### Ni2HgSi (P4/mmm): setting the lattice parameter c with the pressure

Using PBE in VASP, we look for the pressure that brings the lattice parameter c of Ni2HgSi (P4/mmm) to 6.58 Å, with a tolerance of 0.01 Å. The available settings are limited to 0, 4, 8, 12 and 16 GPa.

The first calculation is done at 0 GPa. It comes out at 6.67 Å. Our current value is too high, and pressure usually shortens the lattice parameters. The search therefore moves to 4 GPa, which gives 6.58 Å. The result is close enough to the target, so we are done after two runs.